The minimum direct gap of 13 crystals of two elements is computed candidate by candidate at the PBE+D3(BJ) level in Quantum ESPRESSO until a value of 1.3 eV within 0.2 eV is obtained. The geometries used here were obtained from an earlier relaxation with PBEsol.

The mean atomic mass of each candidate, known beforehand, is listed below.

```
candidate,structure,mean atomic mass (u)
AlN,wurtzite,20
SiO2,Cc,20
Bi2O3,P-42_1c,93
CdSe,zinc blende,96
Cs2O,R-3m,94
SiO2,Pccn,20
InF3,ReO3 type,43
SnO2,P1,50
SiO2,I4_1/amd,20
SiO2,P6_3/mmc,20
Al2S3,Cc,30
MgTe,wurtzite,76
NaCl,rock salt,29
```

Earlier results for crystals of two elements show that a higher mean atomic mass mostly goes with a smaller minimum direct gap, and this trend is used to guide the choice of candidates.

Calculation of the first candidate, CdSe, gives 0.6 eV.

A lower mean atomic mass is sought next because the value is too low, and Bi2O3, with a mean atomic mass of 93 u, gives 1.4 eV.

With this value, the target of 1.3 eV is reached, and this crystal was taken as the answer after two runs.